Among 12 crystals of four elements, we look for a maximum zone-centre phonon frequency without LO shift of 664 cm⁻¹, with a tolerance of 30 cm⁻¹. The maximum zone-centre phonon frequency without LO shift is calculated with MACE-MPA-0 in MACE 0.3.16, one crystal after another.

The known mean atomic mass of each candidate is given in the following table.

| candidate | structure | mean atomic mass (u) |
|---|---|---|
| Zn2BeHgTe4 | Pm | 106.3 |
| Cs2Sr8Si3S5 | Fmm2 | 67.3 |
| Al7Ir3WMo | P312 | 87.1 |
| FeNiPdPt | P2/m | 104.0 |
| ZrNb2Pb3O9 | Pm | 69.5 |
| TiAlCN | R3m | 25.2 |
| K2ZrZnO4 | F-43m | 37.3 |
| CaNbSO2 | P4/mmm | 39.4 |
| YTaPb2O6 | Pmm2 | 78.0 |
| MnGe3TeSe3 | P4/mmm | 79.7 |
| Zr2Hf3CN4 | R3m | 78.6 |
| HfSiGe2O8 | C2 | 40.0 |

In earlier results for crystals of four elements, a higher mean atomic mass usually came with a lower maximum zone-centre phonon frequency without LO shift. The search makes use of this.

1. The first candidate is FeNiPdPt, and its maximum zone-centre phonon frequency without LO shift comes out as 243 cm⁻¹.
2. The result is below the target. Next is ZrNb2Pb3O9, with a lower mean atomic mass of 69.5 u, which gives 670 cm⁻¹.

The search ends here, since this crystal is the one sought.